Sought among 11 crystals of three elements: a volume per atom of 29.56 Å³, within 0.70 Å³. Candidates are calculated one at a time with PBE+D3 in CP2K.

Known mean atomic mass of each candidate:

\begin{tabular}{lr}
\hline
candidate & mean atomic mass (u) \\
\hline
SnSiO4 (C2) & 35.13 \\
MgZnCl4 (Cmmm) & 38.58 \\
BaCa3O (Pm-3m) & 54.71 \\
BiSbO4 (Cmmm) & 65.79 \\
La2Si3O9 (P6\_3/m) & 36.15 \\
AuHg3O2 (Pmma) & 138.46 \\
Al2GaSb3 (P3m1) & 81.49 \\
Sr2CuO3 (Immm) & 47.80 \\
CsCdBr3 (cubic perovskite) & 97.01 \\
SrSbSe3 (R-3) & 89.26 \\
Ca2AgGe (P4/mmm) & 65.16 \\
\hline
\end{tabular}

The search is guided by earlier results for crystals of three elements: where the mean atomic mass is higher, the volume per atom is mostly larger as well.

For La2Si3O9, the first candidate, volume per atom is 14.82 Å³.

Since the target is undershot, the next candidate is CsCdBr3, whose mean atomic mass is higher at 97.01 u, and it returns 34.66 Å³.

The last two results, joined linearly, point to a mean atomic mass of about 81.37 u. Of those left, Al2GaSb3 is closest (81.49 u). Result 29.72 Å³.

Close enough to 29.56 Å³, so this is the crystal sought.